I used rVV10 in VASP to find which of 10 crystals that contain carbon reaches a mean nearest-neighbour distance of 1.14 Å. The tolerance was 0.04 Å, and each run covered one candidate.

The candidates and their known mean atomic mass:

| candidate | mean atomic mass (u) |
|---|---|
| H5C7 (P2_1) | 7 |
| H2C3S2 (P2_1/c) | 15 |
| MgBe3C8 (Immm) | 12 |
| TaGeSnC (R3m) | 96 |
| H2C7S6 (P-1) | 19 |
| TaNbC (P3m1) | 95 |
| Si2CO6 (C2) | 18 |
| As2H2C9S2Cl2 (P-1) | 23 |
| ZrGeSnC (R3m) | 74 |
| SnH22C16Br6N2F2 (P-1) | 18 |

Earlier results for crystals that contain carbon show that those with a higher mean atomic mass mostly have a larger mean nearest-neighbour distance. I used that to choose among the candidates.

1. The first candidate is TaGeSnC. Its mean nearest-neighbour distance comes out as 2.31 Å.
2. The value is too high. Next came H5C7, with a lower mean atomic mass of 7 u. That gives 1.14 Å.

This is the one. The search among the crystals stops here.